**Finding the pressure that gives Si2GeSnO8 (Immm) a target mean nearest-neighbour distance**

We look for the pressure at which Si2GeSnO8 (Immm) has a mean nearest-neighbour distance of 1.8120 Å, within 0.0010 Å, using rigid-ion Morse calculations in LAMMPS. Calculations are available only at the following settings: 0, 3, 6, 9 and 12 GPa.

The first run, at 9 GPa, gives 1.8175 Å. So far the result is too high. It is known that pressure usually brings the atoms closer together. The search therefore continues with 12 GPa and obtains 1.8115 Å.

The search is complete, since the result now meets the target of 1.8120 Å within the tolerance. It used two runs. The runs, interpolated, give about 11.75 GPa as the setting for exactly 1.8120 Å.